## Looking through crystals of space group Cc for the right formation energy

This example shows how to search 8 crystals of space group Cc for a formation energy of -0.7779 eV/atom, to within 0.0200 eV/atom, by calculating the formation energy of one candidate at a time with LDA in SIESTA 5.4.2. Earlier calculations give the volume per atom for every candidate, as shown here.

```
candidate,volume per atom (Å³)
GaCuSeS,19.510
Nb4AsP3,15.782
ScAgSeS,24.031
AlGaPbO4,14.049
InAgSeS,25.067
GaAgSeS,22.248
VMnPN,10.544
AlAgSeS,21.910
```

Among crystals of space group Cc, a larger volume per atom has mostly gone with a higher formation energy in earlier results, and this helps us decide what to try next. The search starts with AlGaPbO4, for which we obtain -2.3236 eV/atom. Too low. Following the rule of thumb, we move to a larger volume per atom and try ScAgSeS (24.031 Å³), which gives -1.0795 eV/atom. We are below the target, so we go to InAgSeS, whose volume per atom is larger at 25.067 Å³. This gives -0.4236 eV/atom. It is worth pausing to see why we stop here. The guiding rule, together with what we have calculated, tells us that volume per atom ought to lie between 24.031 Å³ and 25.067 Å³. When we check the remaining candidates, none of them does. The best result we obtained was for ScAgSeS, at -1.0795 eV/atom, after three runs in all.